Suppose we need a crystal with a work function of 4.57 eV, within 0.01 eV, and we have 10 films with (100) faces that contain germanium to choose from. The work function is calculated with PBE in GPAW, one candidate at a time. For each candidate we also know the mean nearest-neighbour distance from previous calculations. These values are collected in the following table.

| candidate | crystal structure | film | mean nearest-neighbour distance (Å) |
|---|---|---|---|
| CrGeTe2(100) | Pnnm | 13.6 Å | 2.808 |
| NiRuGe2(100) | P2_1 | 4.8 Å | 2.429 |
| Ni2SiGe(100) | P2_1 | 14.0 Å | 2.358 |
| TiTaSiGe(100) | Pmn2_1 | 5.2 Å | 2.529 |
| Si2Ge3Pb(100) | I-4m2 | 8.2 Å | 2.541 |
| NiPdSiGe(100) | Pmn2_1 | 6.8 Å | 2.344 |
| GeSn(100) | Fmmm | 8.2 Å | 2.726 |
| Ga2GeSn(100) | – | 11 Å, Ge at the surface | 2.772 |
| HfTiSi2Ge2(100) | C2 | 8.8 Å | 2.607 |
| Ti2SiGe3(100) | C2 | 6.5 Å | 2.587 |

A helpful pattern comes from earlier results for films with (100) faces that contain germanium: when the mean nearest-neighbour distance is larger, the work function is mostly smaller. We use this to decide where to look.

We begin with Ti2SiGe3(100), whose work function comes out as 4.24 eV.

This is too low, so we next try a crystal with a smaller mean nearest-neighbour distance: Ni2SiGe(100), whose mean nearest-neighbour distance is 2.358 Å. It gives 4.57 eV.

That is close enough to 4.57 eV, which makes this crystal the one we wanted. We needed two runs to find it.